**Searching films with (100) faces for a target ionisation energy**

The target is an ionisation energy of 4.402 eV, with a tolerance of 0.090 eV, among 11 films with (100) faces. Each candidate is calculated in turn with PBEsol in VASP.

For each candidate, the band gap is already known from earlier calculations:

| candidate | crystal structure | film | band gap (eV) |
|---|---|---|---|
| ZrO2(100) | – | 10 Å, O at the surface | 3.535 |
| Hg5TeSe2S2(100) | Imm2 | 6.5 Å | 0.478 |
| Cd3TeSeS(100) | Imm2 | 6.5 Å | 1.241 |
| Cd4HgTe5(100) | I-4 | 5.1 Å | 1.601 |
| PbO2(100) | Pbcn | 5.1 Å | 0.516 |
| AlGaInAs3(100) | – | 8 Å, As at the surface | 0.913 |
| GePbSeS(100) | Pmn2_1 | 6.1 Å | 0.427 |
| SrZrO3(100) | Pnma | 11.6 Å | 3.590 |
| Zn2TeSe(100) | Pmn2_1 | 8.3 Å | 2.092 |
| LiSbBr2F2(100) | Pmn2_1 | 5.9 Å | 2.238 |
| Pb4Te3S(100) | C2/m | 21.8 Å | 0.671 |

Guided by earlier results for films with (100) faces, the search assumes that a larger band gap mostly means a higher ionisation energy.

For Zn2TeSe(100), the first candidate, the result is 5.570 eV. Too high. The search turns to Pb4Te3S(100), whose band gap of 0.671 eV is smaller, and finds 5.122 eV. With the result too high, GePbSeS(100) follows, having a smaller band gap of 0.427 eV. It gives 4.464 eV. With this result, the search has found its crystal.